For Ga2O3 (corundum), the biaxial strain in the plane normal to [001] is sought at which the energy above the undeformed crystal equals 7 meV/atom to within 1 meV/atom. The runs were made in the unnamed plane-wave code with LDA. Runs are possible at -3, -2.25, -1.5 and -0.75 % and at no other settings.

A first run was made at -0.75 %, giving 2 meV/atom. The value obtained so far is too low. Since the energy rises as the crystal is deformed further, the next run is made with -1.5 %, which gives 7 meV/atom. As the target is reached within the tolerance, the search is stopped. Two runs were made in all.